Problem: which of 11 crystals that contain ruthenium has a formation energy of -0.47 eV/atom within 0.07 eV/atom? The formation energy is calculated one candidate at a time with PBEsol in Quantum ESPRESSO. Values of volume per atom for the candidates, from earlier calculations:

\begin{tabular}{lr}
\hline
candidate & volume per atom (Å³) \\
\hline
Ru3OsGeSn3 (P1) & 16.287 \\
NaScRu2O6 (I-42m) & 10.874 \\
Na4IrRuO6 (C2) & 11.199 \\
TiRuO4 (Cmmm) & 10.446 \\
Co2RuSi (Heusler) & 11.573 \\
MnFeNi5Ru (Pmm2) & 11.042 \\
TiCuPtRu (Pmmm) & 13.529 \\
Al4CuRu (I422) & 15.030 \\
ScTaFeRu (P4mm) & 14.890 \\
Tl2Ru (Fddd) & 20.247 \\
Al4Ni3Cu2Ru (P3m1) & 13.430 \\
\hline
\end{tabular}

In earlier results for crystals that contain ruthenium, the formation energy mostly rises with the volume per atom: a larger volume per atom goes with a higher formation energy. The candidates are chosen accordingly. Calculation begins with TiRuO4, which gives -2.04 eV/atom. Since the value lies below the target, Ru3OsGeSn3 is chosen for its larger volume per atom of 16.287 Å³. It yields 0.01 eV/atom. A straight line through the last two results puts the target at a volume per atom of about 14.919 Å³. Of the crystals left, ScTaFeRu comes nearest, with 14.890 Å³, and gives -0.41 eV/atom. This crystal is the one sought, and the search ends after three runs.